### Finding the biaxial strain in the (0001) plane at which HfTiNi2O6 (R3) reaches a target strain normal to the plane

At which biaxial strain in the (0001) plane does the strain normal to the plane of HfTiNi2O6 (R3) reach 1.2 %, within 0.2 %? This question is answered by calculations with PET-OMat-S in UPET 0.3.1. Only the settings -1.6, -0.8, +0.8 and +1.6 % can be used in the calculations.

The first run, at +0.8 %, gives -0.6 %.

The value obtained so far is too low. Since a crystal that is stretched in a plane usually gets thinner across it, the next run uses -1.6 %, which gives 1.5 %.

As the target lies between the values found at -1.6 % and +0.8 %, the next calculation uses -0.8 %. It gives 0.7 %.

Although the target of 1.2 % lies between the results for -1.6 % and -0.8 %, which are adjacent among the available settings, neither is close enough. Setting -1.6 % comes closest, with 1.5 %. Interpolating linearly, the target would be reached at about -1.30 %.